Among 13 crystals of space group C2/m that contain oxygen, the one with a shear modulus of 125.2 GPa, within 4.0 GPa, was sought by calculating one candidate after another with r2SCAN in the unnamed code. Earlier calculations give the formation energy of every candidate, and these values are collected in the following table.

| candidate | formation energy (eV/atom) |
|---|---|
| LaGa2Ag3O6 | -1.65 |
| GdGa3O6 | -2.40 |
| Si3GeO8 | -2.60 |
| Li3Ag5O4 | -0.78 |
| ZnSnO3 | -1.73 |
| Mg2VO3 | -2.72 |
| ZnCdHgO3 | -1.03 |
| MgNb2O6 | -2.92 |
| V2Cd2O7 | -2.17 |
| Ca2MgHg3O6 | -1.83 |
| BaMg2Hg3O6 | -1.66 |
| Mg2ZnHg3O6 | -1.45 |
| NbO2 | -2.75 |

Since earlier results for crystals of space group C2/m that contain oxygen mostly pair a higher formation energy with a lower shear modulus, candidates were chosen with this in mind.

Mg2ZnHg3O6 is taken first, and its shear modulus comes to 26.4 GPa. The value is too low, which points to a crystal with a lower formation energy, and Mg2VO3, whose formation energy is -2.72 eV/atom, yields 126.4 GPa. The search closes with Mg2VO3, whose value of 126.4 GPa meets the target of 125.2 GPa, after two runs.